Identifying a crystal with a given formation energy among crystals that contain iron

The target is a formation energy of -0.490 eV/atom ± 0.070 eV/atom. Among 13 crystals that contain iron, candidates are calculated one by one using PBEsol (GPAW).

Previously calculated mean nearest-neighbour distances for all candidates are as follows.

\begin{tabular}{lr}
\hline
candidate & mean nearest-neighbour distance (Å) \\
\hline
La2FeO4 (I4/mmm) & 2.1337 \\
Fe3Cu3Se4 (Cm) & 2.3600 \\
Fe2SiO4 (spinel) & 1.7900 \\
In3Fe (P4\_2/mnm) & 2.5888 \\
ZrFe6Ge6 (P6/mmm) & 2.4835 \\
MnFeTe2 (P-3m1) & 2.6138 \\
FeCoPt (C2/m) & 2.5657 \\
VAlFe2 (Heusler) & 2.4503 \\
ZnFe2Co3O8 (Imm2) & 1.9120 \\
Fe2B (I4/mcm) & 2.1241 \\
Mn3Cd2Fe3 (P-6m2) & 2.4210 \\
FeTeS (Pmn2\_1) & 2.3319 \\
FePd (R-3m) & 2.6465 \\
\hline
\end{tabular}

Previous results for crystals that contain iron establish a tendency for the formation energy to be higher where the mean nearest-neighbour distance is larger. The search makes use of this.

The first calculation, for Fe2SiO4, yields -1.702 eV/atom. The value falls short of the target. La2FeO4, whose mean nearest-neighbour distance is larger at 2.1337 Å, is calculated next. It gives -2.712 eV/atom. For La2FeO4, the deviation from the target increased against expectation. Mean nearest-neighbour distance alone does not determine the outcome. Since the result falls short of the target, the next candidate is chosen with a larger mean nearest-neighbour distance. This is FePd, with a mean nearest-neighbour distance of 2.6465 Å, and its calculation yields 0.035 eV/atom. The last two points, taken as linear, give a mean nearest-neighbour distance of about 2.5485 Å for the target. The nearest remaining candidate, FeCoPt with 2.5657 Å, gives -0.036 eV/atom. The next candidate, VAlFe2, has a smaller mean nearest-neighbour distance of 2.4503 Å, chosen because the last result was too high. Its result is -0.459 eV/atom. As this result lies within tolerance of the target value, this crystal is the one sought.